This search goes through 11 crystals that contain silicon one at a time, calculating the band gap with TASK in GPAW 26.7.0, until one reaches 1.2 eV within 0.2 eV. The geometries used here come from an earlier relaxation with PBE.

The candidates with their known mean atomic mass:

```
candidate	structure	mean atomic mass (u)
TiSiO4	Cmmm	23.32
Si3GeC4	P3m1	25.62
Zr2SiGeO8	Cmm2	34.26
TiPtSi	half-Heusler	90.34
SiSn	C2/c	73.40
Zr2TiSiO8	I-4m2	32.20
Si5Ge	P3m1	35.51
SnSiO4	Cmmm	35.13
SiPbC2	P3m1	64.83
Si3SnC4	P3m1	31.38
SiO2	I4_1/amd	20.03
```

The choice is guided by earlier results for crystals that contain silicon: in these, a higher mean atomic mass usually comes with a smaller band gap.

The first candidate is Si3SnC4, with a band gap of 1.8 eV. Too high. A higher mean atomic mass should help, so Si5Ge (35.51 u) comes next, giving 1.0 eV. This meets the target of 1.2 eV, so it is the crystal in question.